What we set out to find was the strain along [11-20] under uniaxial stress that brought the mean nearest-neighbour distance of C (P6_3/mmc) to 1.399 Å within 0.002 Å, using rev-vdW-DF2 calculations in Quantum ESPRESSO 7.5. Only the settings -4.5, -3, -1.5 and 0 % are admissible for the calculations.

We opened with a run at 0 %. It returned 1.425 Å. At this point the value was too high. We knew that stretching a crystal usually moves its atoms apart, so we moved to −3 %, which gave 1.399 Å. That landed within the tolerance, which ended the search.